The question addressed here is at which thickness of a film with (11-20) faces the work function of CoNiSi4 (R-3m) reaches 4.95 eV, within 0.02 eV. It is answered by r2SCAN calculations in the unnamed plane-wave code. The calculations were performed on structures relaxed beforehand with PBEsol. Within the present scheme, calculations are possible exclusively at 3.8, 5.7, 7.5 and 9.4 Å.

Starting at 3.8 Å, the calculation returns 4.74 eV. The search began at an extreme of the available settings. The value obtained there was too low, which leaves only settings on one side. Of these, 7.5 Å is taken next and gives 5.07 eV. As the runs at 3.8 Å and 7.5 Å lie on either side of the target, the setting 5.7 Å between them is tried next and gives 4.95 eV. The target, 4.95 eV, is thus reached within the tolerance after three runs.

All runs discussed in this section are summarised in the table below, in the order of execution.

\begin{tabular}{lr}
\hline
thickness (Å) & work function (eV) \\
\hline
3.8 & 4.74 \\
7.5 & 5.07 \\
5.7 & 4.95 \\
\hline
\end{tabular}